Finding the share of In replaced by Ga at which In (I4/mmm) reaches a target mean nearest-neighbour distance

This section determines which share of In replaced by Ga brings the mean nearest-neighbour distance of In (I4/mmm) to 2.89 Å within 0.01 Å, using r2SCAN-L in VASP 6.6.1. Calculations are available only at 0, 37.5, 87.5 and 100 %.

The initial run is made at 100 % and gives 2.85 Å. A value that is too low at the extreme setting of the range leaves only one direction open. The search continued with 87.5 % and obtained 2.92 Å. The search ends without a suitable setting. The target 2.89 Å lies between the results for the neighbouring settings 87.5 % and 100 %, but neither falls within the tolerance. The closest is 87.5 %, with 2.92 Å, and a straight line between the two results reaches the target at about 93 %.